Finding the biaxial strain in the (10-10) plane at which AlGa2InO6 (P-3m1) reaches a target band gap

Task: find the biaxial strain in the (10-10) plane that gave AlGa2InO6 (P-3m1) a band gap of 1.93 eV, to within 0.01 eV. The calculations were done with PBE in VASP. The available settings were -1.5, -0.75, 0, +0.75 and +1.5 %, and no calculations were made between or beyond them.

We began at 0 % and obtained 1.97 eV. As the first value was too high and its trend unknown, a second run was made at +1.5 %, which gave 1.82 eV. Treating the last two results as lying on a straight line gave an estimate of about +0.40 %, so the next run was made at +0.75 %, yielding 1.90 eV. Between 0 % and +0.75 % there were no further settings to try. The target, 1.93 eV, lay between their results, and both missed it by more than the tolerance. The closest result was 1.90 eV, from +0.75 %. A linear interpolation reached the target at about +0.43 %.